The question is which of 11 crystals that contain oxygen has a Young's modulus of 252 GPa, within 9 GPa. We calculate the Young's modulus with r2SCAN in the unnamed plane-wave code, one candidate at a time. Previous calculations supply the formation energy of each candidate. They are summarised in the following table.

| candidate | structure | formation energy (eV/atom) |
|---|---|---|
| Na2H6SeSO10 | P1 | −1.28 |
| Rb3As5O9 | P31m | −1.53 |
| Ga2GeO5 | C2/c | −1.94 |
| Lu2Si3N4O3 | P-42_1m | −2.29 |
| La2Si3N4O3 | P-42_1m | −2.32 |
| Mn2ZnO6 | P-31m | −1.57 |
| Ba3Hf2SnO9 | P4/mmm | −3.26 |
| ZrHfGe2O8 | I-4 | −2.82 |
| TaPO5 | P4/nmm | −2.79 |
| Ba3ZrSn2O9 | P-3m1 | −2.86 |
| MgTaVO6 | Amm2 | −2.74 |

We let earlier results guide the search. For crystals that contain oxygen, those with a higher formation energy have mostly shown a lower Young's modulus.

Our first calculation was for TaPO5. Its Young's modulus is 194 GPa. That is too low, so the next candidate should have a lower formation energy. We chose Ba3Hf2SnO9, whose formation energy is −3.26 eV/atom, and it gives 264 GPa. That is too high, so the next candidate should have a higher formation energy. We chose Ba3ZrSn2O9, whose formation energy is −2.86 eV/atom, and it gives 249 GPa. This time the result is within the tolerance: Ba3ZrSn2O9 has 249 GPa, found after three runs.